## Finding the share of Cl replaced by I that sets the density of Ag5PS4Cl2 (Amm2)

This search looks for the share of Cl replaced by I at which the density of Ag5PS4Cl2 (Amm2) comes to 4.81 g/cm³, within 0.02 g/cm³. Each run uses PBE in VASP. Only the values 0, 25, 50, 75 and 100 % can be sampled in the calculations.

We start at 100 %. The result is 5.26 g/cm³. Run one used the outermost setting, and the value came out too high. The remaining settings are all on one side. The search moved to 75 %. This run gave 5.19 g/cm³. The value moved toward the target but did not reach it. The next run goes further, to 50 %. It gives 5.07 g/cm³. The direction was right, but the step was too small. A run further on, at 25 %, gives 4.95 g/cm³. The step went the right way. Going further, to 0 %, gives 4.81 g/cm³. This value is close enough to the target. The search is complete after five runs.

All runs described above are listed below in the order they were made.

\begin{tabular}{lr}
\hline
share replaced (\%) & density (g/cm³) \\
\hline
100 & 5.26 \\
75 & 5.19 \\
50 & 5.07 \\
25 & 4.95 \\
0 & 4.81 \\
\hline
\end{tabular}